### Screening crystals of space group P-3m1 by bulk modulus

Target: a bulk modulus of 183 GPa, within 6 GPa, among 10 crystals of space group P-3m1. Candidates were calculated one by one with r2SCAN in VASP 6.6.1. For each candidate, the volume per atom from earlier calculations is as follows:

| candidate | volume per atom (Å³) |
|---|---|
| CaMg2N2 | 13.08 |
| Al2SbAs | 20.70 |
| SrMg2P2 | 23.17 |
| KTlCl2 | 32.13 |
| KTlI2 | 44.45 |
| ScGaCu2O4 | 11.91 |
| AlGaCu2O4 | 10.43 |
| Pb6SeS5 | 27.11 |
| KTlBr2 | 36.75 |
| CaMg2As2 | 23.29 |

Going by earlier results for crystals of space group P-3m1, candidates with a larger volume per atom should mostly have a lower bulk modulus, so the choice is made on that basis. First up is KTlBr2: its bulk modulus comes out at 18 GPa. The result is below the target, so we moved to AlGaCu2O4, whose volume per atom is smaller at 10.43 Å³. It gives 181 GPa. This meets the target of 183 GPa, so it is the crystal in question.